At which pressure does the lattice parameter b of MgSiO3 (Cmcm) come to 9.1291 Å, within 0.0040 Å? Calculations with PET-OMat-S in UPET 0.3.1 answer this. Runs are available only at the following settings: 0, 1.5, 3 and 4.5 GPa.

The first calculation is done at 3 GPa and comes out at 9.1547 Å. The value so far is too high. Since pressure usually shortens the lattice parameters, the next setting to try is 4.5 GPa, and it gives 9.1290 Å. That is within the tolerance, so the search ends here.